Candidates from a set of 13 crystals that contain lead are calculated one at a time with PBEsol in the unnamed code, until one shows a longitudinal speed of sound of 3.564 km/s within 0.100 km/s.

The table below lists the mean nearest-neighbour distance of each candidate from earlier calculations.

```
candidate  structure  mean nearest-neighbour distance (Å)
Sr2HfPbO6      Fm-3m                                2.229
InRuPb          Imma                                2.785
RhPb       NiAs type                                2.737
SnPb3S4         Cmmm                                2.913
Si11Pb          P3m1                                2.369
Hg3PbS4        P-43m                                2.588
GePbC2          P3m1                                2.066
Sn5PbTe6        C2/m                                3.136
Ge11Pb3          R3m                                2.531
Lu2Pb2O7        C2/m                                2.082
ZrGePb2O6       Amm2                                1.986
Sn9Pb3O16       C222                                2.136
Pb3SeS2        P-3m1                                2.971
```

Earlier results for crystals that contain lead show that those with a larger mean nearest-neighbour distance mostly have a lower longitudinal speed of sound, and this trend guides the choice among the candidates.

A first calculation for Si11Pb gives 6.429 km/s.

The value exceeds the target, and we choose Sn5PbTe6, whose mean nearest-neighbour distance is larger at 3.136 Å. It gives 3.541 km/s.

This crystal is the one sought, and the search ends.